Using GPAW with r2SCAN, the ionisation energy is calculated for one candidate at a time, to find which of 11 films that contain sodium has a value of 3.9 eV, within 0.2 eV.

The following table shows the band gap of the candidates, which is known from earlier calculations.

\begin{tabular}{lrrr}
\hline
candidate & crystal structure & film & band gap (eV) \\
\hline
NaSbO3(100) & Pnma & 5.5 Å & 1.899 \\
Na3BrCl2(110) & I4/mmm & 5.7 Å & 5.630 \\
NaCl(001) & rock salt & 11.2 Å & 5.923 \\
NaMoO3F(010) & P2\_1/m & 7.4 Å & 3.526 \\
Na3Sb(110) & Fm-3m & 5.3 Å & 0.582 \\
Na2TeO3(100) & Pma2 & 21.2 Å & 3.010 \\
CsNa2Bi(110) & Heusler & 11.5 Å & 0.448 \\
Na3BiO4(010) & P2/c & 13.4 Å & 1.537 \\
Na2PdC2(11-20) & P-3m1 & 6.7 Å & 0.716 \\
BaNa2S2(11-20) & P-3m1 & 11.4 Å & 2.858 \\
NaBF4(100) & Cmcm & 10.2 Å & 8.934 \\
\hline
\end{tabular}

Among films that contain sodium, a larger band gap has mostly been found together with a higher ionisation energy in earlier results, so this helped decide which candidate to try next.

Na3BrCl2(110) is calculated first, with a result of 7.0 eV.

The value is too high. The next choice is therefore NaSbO3(100), which has a smaller band gap of 1.899 eV, and its result is 6.4 eV.

Since the result is above the target, a crystal with a smaller band gap is chosen next. This is CsNa2Bi(110), whose band gap is 0.448 eV, and it gives 2.4 eV.

A straight line through the two latest results points to a band gap near 0.992 eV. The remaining candidate closest to this is Na2PdC2(11-20) (0.716 eV). The calculation yields 4.0 eV.

This result is close enough to the target of 3.9 eV, so the search ends with this crystal after four runs.